I want to find the biaxial strain in the (0001) plane at which ZnGeO3 (R-3) has a volume per atom of 10.085 Å³, within 0.030 Å³. For this I use rigid-ion Morse in LAMMPS 22 Jul 2025. Keep in mind that the only settings I am able to compute are -2.4, -1.2, 0, +1.2 and +2.4 %.

The first run, at 0 %, gives 9.726 Å³. The current result is too low. I use the fact that stretching a crystal usually gives it more volume, so +1.2 % is the natural next step. It gives 9.897 Å³. If the value changed linearly, the target would be reached at about +2.5 %. The closest available setting is +2.4 %. It gives 10.071 Å³. This is near enough to 10.085 Å³, and the search is finished.